Memo: which of the crystals that contain gallium meets the wanted volume per atom

Out of 13 crystals that contain gallium, I want one whose volume per atom comes to 22.464 Å³ within 0.800 Å³. The calculations use PBE in the unnamed plane-wave code, and I do them for one candidate at a time.

The table below gives the known mean atomic mass of each candidate.

| candidate | mean atomic mass (u) |
|---|---|
| GaH3 (Cu3Au type) | 18.2 |
| Ga2GeSe2 (P6/mmm) | 74.0 |
| Ga2In3B3N8 (P1) | 39.3 |
| Al2GaAs3 (P3m1) | 58.1 |
| Ga2Cl3 (P-3m1) | 49.2 |
| HfGa2As2 (P-3m1) | 93.6 |
| Ga3As2P (P6_3mc) | 65.0 |
| GaSb2 (I4/mmm) | 104.4 |
| GaAs (zinc blende) | 72.3 |
| GaSb (I-43m) | 95.7 |
| GaO4 (I4/mmm) | 26.7 |
| Be2Ga2C3 (R-3m) | 27.6 |
| AlGa2As3 (P3m1) | 65.2 |

I picked the candidate using earlier results for crystals that contain gallium, where the volume per atom is mostly larger when the mean atomic mass is higher.

I began with GaSb2. Its volume per atom comes out as 25.912 Å³.

Above the target, so next comes HfGa2As2, whose mean atomic mass is lower at 93.6 u. It gives 22.026 Å³.

That matches the target of 22.464 Å³, and the search ends after two runs.